**A crystal of specified elastic constant C11 from crystals that contain phosphorus**

Which of 10 crystals that contain phosphorus has an elastic constant C11 of 85.26 GPa, within 9.00 GPa? The elastic constant C11 is calculated with PET-OMAD-S in UPET, one candidate at a time.

The table lists the mean nearest-neighbour distance of each candidate, as obtained in earlier calculations.

| candidate | structure | mean nearest-neighbour distance (Å) |
|---|---|---|
| LiCdP | half-Heusler | 2.6146 |
| Cd6As3P | R-3m | 2.6816 |
| GaIn3As3P | R3m | 2.5472 |
| Ga2PN | R3m | 2.0625 |
| TiP | rock salt | 2.4645 |
| Al5Sb4P | R3m | 2.5688 |
| Cd3Ag3AsP2 | P-6 | 2.6636 |
| CaMg2BiP | P3m1 | 2.7532 |
| AlIn2As2P | P3m1 | 2.5052 |
| Nb6WP5C2 | P3m1 | 2.4018 |

For crystals that contain phosphorus, earlier results link a larger mean nearest-neighbour distance mostly to a lower elastic constant C11. The search uses this to choose candidates.

The search starts with LiCdP, whose elastic constant C11 comes out as 101.83 GPa.

Too high. Next is Cd3Ag3AsP2, whose mean nearest-neighbour distance is larger at 2.6636 Å, giving 103.02 GPa.

Contrary to the rule of thumb, the value for Cd3Ag3AsP2 departs from the target. Other factors than mean nearest-neighbour distance matter, and the search goes on. Since the value is too high, the search moves to a larger mean nearest-neighbour distance: Cd6As3P (2.6816 Å), giving 79.65 GPa.

With the result inside the tolerance of the target, this crystal is the one sought. The search took three runs.